A formation energy to order: picking from crystals that contain boron

Among 13 crystals that contain boron, we look for one whose formation energy is 0.430 eV/atom, give or take 0.060 eV/atom, using PET-OMAD-S+D3(BJ) in UPET to calculate one candidate after another.

Each candidate's mean nearest-neighbour distance has been calculated before. The values are as follows.

| candidate | structure | mean nearest-neighbour distance (Å) |
|---|---|---|
| AlGa3B4Sb4N4 | P-6m2 | 1.998 |
| BAs | zinc blende | 2.052 |
| AlB3P2N2 | Pmm2 | 1.602 |
| Sc2AlB3N6 | P-6 | 1.585 |
| AlGa3B4P4N4 | P-6m2 | 1.829 |
| Zn3GaBN4 | Cc | 1.745 |
| Al4B3As6N | R3m | 2.085 |
| AlB5P6 | P-6m2 | 1.936 |
| GaB2Sb2As | Imm2 | 2.182 |
| Al5BN6 | R32 | 1.727 |
| AlB7N8 | Amm2 | 1.461 |
| GaAg2BTe4 | I-4 | 2.424 |
| Al2In4B2Sb3As5 | P1 | 2.345 |

Within crystals that contain boron, earlier results link a larger mean nearest-neighbour distance to a higher formation energy in most cases. That link steers the choice.

1. The first candidate is AlB3P2N2, with a formation energy of −0.204 eV/atom.
2. That is too low, so the next candidate should have a larger mean nearest-neighbour distance: AlB5P6, at 1.936 Å. It gives 0.414 eV/atom.

This crystal meets the target, and the search stops here.